The biaxial strain in the (001) plane at which CaO (rock salt) has a mean nearest-neighbour distance of 2.364 Å (tolerance 0.002 Å) is determined from a series of PBEsol+D4 calculations with the unnamed plane-wave code. Calculations are available only at 0, +1, +2 and +3 %.

At 0 %, the calculation yields 2.375 Å. The value from the first run, taken at the outermost setting, was too high. This left one side of the range open, and +1 % was tried next, with the result 2.363 Å. This meets the target within the tolerance. No further runs were made. Exactly 2.364 Å corresponds, by interpolation between the runs, to about +0.92 %.